### A chosen minimum optical phonon frequency sought among crystals of three elements

Target: a minimum optical phonon frequency of 114 cm⁻¹ within 6 cm⁻¹, among 12 crystals of three elements. Each candidate is calculated in turn with PBEsol in GPAW 26.7.0. Below are the volumes per atom of all candidates, as calculated earlier.

```
candidate     structure  volume per atom (Å³)
Na2GaIn           F-43m                  22.1
Cu2CN2           I4/mmm                  12.0
AlGaRu2          P4/mmm                  13.3
LuAgO2             R-3m                  15.4
Al3Sb2As          I-4m2                  27.0
InAuTe2            P3m1                  32.7
VRuN             P4/nmm                  10.3
Ti2SiGe           P-6m2                  16.9
Ti2ZnPd          P4/mmm                  15.1
CdGeN2             P3m1                  13.4
YPtBi      half-Heusler                  24.4
NaCrO2             R-3m                  10.2
```

Previous results for crystals of three elements mostly pair a larger volume per atom with a lower minimum optical phonon frequency, and candidates are chosen accordingly.

First candidate: Ti2SiGe, 181 cm⁻¹.

The result is too high, which points to a larger volume per atom. The next candidate is therefore Al3Sb2As, with a volume per atom of 27.0 Å³, and it gives 59 cm⁻¹.

A straight line through the last two results puts the target at a volume per atom of about 22.4 Å³. Nearest among those left is Na2GaIn (22.1 Å³), giving 110 cm⁻¹.

Match found after three runs: this crystal meets 114 cm⁻¹ within tolerance.